Finding the strain along [001] under uniaxial stress at which the Fermi velocity of YRh (CsCl type) is 5.14 ×10⁵ m/s, within 0.04 ×10⁵ m/s, took several LDA calculations in Elk, which I describe below. The crystal structures themselves had been relaxed beforehand with PBEsol. Runs are possible only at -2.25, -1.5, -0.75 and 0 %, so that is the set of settings to choose from.

My starting point was 0 %, and the result there was 4.85 ×10⁵ m/s. With the first run at the very end of the range and its value too low, there was just one direction left to go. -0.75 % came next and gave 4.91 ×10⁵ m/s. Since the last step helped but did not go far enough, I pushed on to -1.5 %, where the result was 5.06 ×10⁵ m/s. Drawing a straight line through the last two results puts the target at roughly -1.90 %. The closest setting I could use was -2.25 %, and there the result was 5.28 ×10⁵ m/s. No setting reached the target in the end. -2.25 % and -1.5 % are neighbours among the available settings, and 5.14 ×10⁵ m/s lies between their results, yet neither result falls within the tolerance. The closer of the two is -1.5 %, with 5.06 ×10⁵ m/s, and a straight line between them reaches the target at about -1.77 %.